The aim is to find the pressure at which CdGeO3 (R-3c) has a band gap of 1.34 eV, to within 0.04 eV. Calculations use LDA in SIESTA 5.4.2. The available settings are 0, 5, 10 and 20 GPa. No other settings can be run.

First run: 0 GPa, giving 1.13 eV. The first run was at an end of the available range, and the result came out too low. This leaves settings on one side only. The next choice is 10 GPa, which gives 1.58 eV. From a straight line through the last two points, the target lies at about 4.7 GPa. The run at 5 GPa gives 1.36 eV. The result meets the target of 1.34 eV within the tolerance. The search ends after three runs.